The question is which of 11 crystals that contain iodine has a band gap within 0.09 eV of 4.03 eV. PBE+D3(BJ) calculations in GPAW 26.7.0 are done for one candidate at a time.

The following table gives the volume per atom of every candidate. These values come from earlier calculations.

```
candidate         volume per atom (Å³)
SbSI (Pnma)                     28.767
KI (rock salt)                  42.930
CuI2 (P4/mmm)                   37.635
LiInI2Br2 (P2/m)                30.776
WPI (P-6m2)                     19.689
ZnHgAsI (P3m1)                  29.302
ZrPbI2O2 (P4mm)                 23.157
Sb2I3Cl3 (P31m)                 34.983
W4As3Te2I3 (Pm)                 22.982
AuI (P4_2/ncm)                  31.637
Be2PI (R3m)                     19.818
```

The choice was guided by earlier results for crystals that contain iodine, in which a larger volume per atom mostly comes with a larger band gap.

The search begins with Be2PI, which gives 1.17 eV. The value is below the target, and CuI2, with a larger volume per atom of 37.635 Å³, is tried next. It gives 0.00 eV. The value for CuI2 is further from the target than expected from its volume per atom, which shows that volume per atom is not all that counts. Because the result is too low, KI is calculated next, as its volume per atom of 42.930 Å³ is larger. It gives 4.04 eV. This crystal is therefore the one that was looked for.